### Mean nearest-neighbour distance of Si3Ge4Sn2C (Imm2) as a function of biaxial strain in the (001) plane

The aim is to find the biaxial strain in the (001) plane at which Si3Ge4Sn2C (Imm2) has a mean nearest-neighbour distance of 2.3598 Å, within 0.0010 Å. The mean nearest-neighbour distance is calculated with GFN1-xTB in tblite. Calculations are available only at -1, 0, +1 and +2 %.

The first run, at +2 %, gives 2.3814 Å. The value so far is too high. Since stretching a crystal usually moves its atoms apart, the next setting is +1 %, which gives 2.3742 Å. From a linear estimate through the last two points, the target lies at about -1.0 %. The run at the nearest available setting, -1 %, gives 2.3596 Å. This run is within the tolerance, and the search concludes after three runs.